### Locating a prescribed net spin moment per atom among crystals that contain iron

The task is to identify, among 10 crystals that contain iron, one with a net spin moment per atom of 0.6 μB within 0.1 μB. Calculations with r2SCAN in the unnamed plane-wave code are carried out for one candidate at a time. The geometries were not relaxed in the present calculations. They had been relaxed earlier with PBEsol. The candidates and their densities of states near the Fermi level, as known from earlier calculations, are summarised below.

```
candidate           DOS within 0.2 eV of the Fermi level (states/eV per atom)
FeO (rock salt)                                                          0.58
FeSn (P6/mmm)                                                            0.49
FeSb2 (I4/mcm)                                                           0.48
FeCo2Pt (Pmmm)                                                           0.81
Fe5Pd4Pt (P4/mmm)                                                        0.57
Li2FeCoO4 (I-4m2)                                                        0.24
FeNiB2 (Amm2)                                                            0.26
Sr2TiFeO6 (P4/mmm)                                                       0.09
Fe5Ni (Cmmm)                                                             0.70
FeCo2 (Cmcm)                                                             0.88
```

Earlier results for crystals that contain iron show that those with a higher density of states near the Fermi level mostly have a larger net spin moment per atom, and this guides the choice of candidates. The first candidate is Fe5Ni, whose net spin moment per atom comes out as 2.3 μB. Since the value exceeds the target, the next candidate was chosen with a lower density of states near the Fermi level. This is Sr2TiFeO6, at 0.09 states/eV per atom, and the result was 0.4 μB. Joining the last two results by a straight line gives a density of states near the Fermi level of about 0.15 states/eV per atom for the target. Among those left, Li2FeCoO4 (0.24 states/eV per atom) is nearest, and its result was 0.6 μB. This identifies the crystal sought, and no further candidates need to be examined.